Screening chlorine-doped crystals for a specified substitution energy

A crystal with a substitution energy of 2.42 eV, within 0.09 eV, was sought among 9 chlorine-doped crystals. The substitution energy was calculated for one candidate after another with r2SCAN in the unnamed code. Listed below is the change in volume per atom of each candidate, taken from earlier calculations.

| candidate | crystal structure | defect | change in volume (%) |
|---|---|---|---|
| ZnGa2S4 | I-4 | Cl-doped, cell of 35 atoms | 2.0 |
| Mg3Pb4Se4S3 | R3m | Cl-doped, cell of 42 atoms | -0.3 |
| ZrTa4C5 | R-3m | Cl-doped, cell of 40 atoms | 2.2 |
| AgPdF6 | P-1 | Cl-doped, cell of 48 atoms | 2.0 |
| Zr2W2C3 | R3m | Cl-doped, cell of 28 atoms | 3.9 |
| RuO2 | Pa-3 | Cl-doped, cell of 24 atoms | 4.3 |
| Ti5Se4 | I4/m | Cl-doped, cell of 27 atoms | -0.9 |
| NbAlO4 | Pbcn | Cl-doped, cell of 48 atoms | 2.4 |
| Cu4O3 | I4_1/amd | Cl-doped, cell of 28 atoms | 5.9 |

Among chlorine-doped crystals, earlier results indicate that the substitution energy is mostly higher where the change in volume per atom is larger. This served as a guide in the search.

1. For Cl-doped NbAlO4, the first candidate, the substitution energy came out as 4.50 eV.
2. The result exceeded the target, and Cl-doped Mg3Pb4Se4S3, whose change in volume per atom was -0.3 %, was chosen for its smaller change in volume per atom. It gave -0.33 eV.
3. To bring the result up, Cl-doped ZrTa4C5 was taken next, as its change in volume per atom of 2.2 % is larger. It gave 2.36 eV.

This lies within the tolerance, and the search was stopped after three runs, with this crystal as the result.